The question here is which biaxial strain in the (0001) plane gives CdTe (P3_121) a mean nearest-neighbour distance of 2.9062 Å, within 0.0010 Å. It is answered by a series of Stillinger-Weber calculations in LAMMPS. Calculations are available only at the settings -1.5, -0.75, 0, +0.75 and +1.5 %.

The initial run is made at -0.75 % and gives 2.9013 Å.

At this stage the value was too low. It is known that stretching a crystal usually moves its atoms apart. The search therefore turned to +0.75 %, and the result was 2.9119 Å.

A straight line through the last two runs reaches the target at about -0.06 %. The nearest available setting is 0 %, which gives 2.9066 Å.

This is close enough to the target of 2.9062 Å, and the search stops.